We search 11 crystals that contain sulfur for one with a density of 10.274 g/cm³ (to within 0.100 g/cm³), calculating candidates one by one with LDA in SIESTA.

The candidates and their known mean atomic mass are as follows.

```
candidate  structure  mean atomic mass (u)
InAgS2           R3m                    72
PbSnS2          R-3m                    98
VMoSeS3         P3m1                    54
Sc2GaInS6      P-6m2                    47
ZnHgS2            Cm                    83
Zr3HfS4O4       Cmmm                    54
ScAuTeS          R3m                   100
AuIrS2          R-3m                   113
NaLi2S3         Amm2                    22
Sn2TeS            Pm                    99
MgZn3P2S      P4/mmm                    45
```

Earlier results for crystals that contain sulfur show that those with a higher mean atomic mass mostly have a higher density, which guides our choice among them.

Our first calculation, for PbSnS2, yields 6.617 g/cm³.

The result is below the target. Next is AuIrS2, with a higher mean atomic mass of 113 u, giving 10.207 g/cm³.

With this result the crystal meets the target of 10.274 g/cm³, and we stop after two runs.